My goal was to find, among 14 crystals of four elements, one whose effective hole mass comes to 2.137 mₑ within 0.090 mₑ. I ran PBE calculations in GPAW for one candidate at a time. I already had the band gap of every candidate from previous calculations, listed below.

```
candidate,structure,band gap (eV)
Ba2TiPbO6,Fm-3m,1.37
Cs2RbSn3I9,P-3m1,0.44
SrTiCu2Se4,Ama2,0.76
SiGePbO6,P2,1.53
ScAl2GaS6,R3,1.71
AlIn2AsP2,Cm,0.64
Hf2NiPtSn2,R3m,0.56
Zn2GeSnO6,Ima2,1.77
K2SrSnCl6,P4/mmm,1.70
Li2NbBiO6,R3,1.45
ScTaPb2O6,Amm2,2.84
K4Ag2BiSb,Amm2,0.98
Cs2GeSnI6,P4/m,0.50
Ba2NaLiAs2,P-62m,0.68
```

For crystals of four elements, previous results suggest that a larger band gap tends to mean a larger effective hole mass, and I picked candidates accordingly.

For K4Ag2BiSb, my first calculation, I got 1.288 mₑ. Too low. Next I took SiGePbO6, whose band gap is larger (1.53 eV), and got 3.104 mₑ. A linear estimate from the two latest results gives a band gap near 1.24 eV. I picked Ba2TiPbO6, whose band gap of 1.37 eV is closest, and found 1.163 mₑ. The last two points, on a straight line, suggest a band gap of about 1.45 eV. Among those left, Li2NbBiO6 is nearest with 1.45 eV. It came out at 2.077 mₑ. So this is the crystal I was looking for, and I stopped after four runs.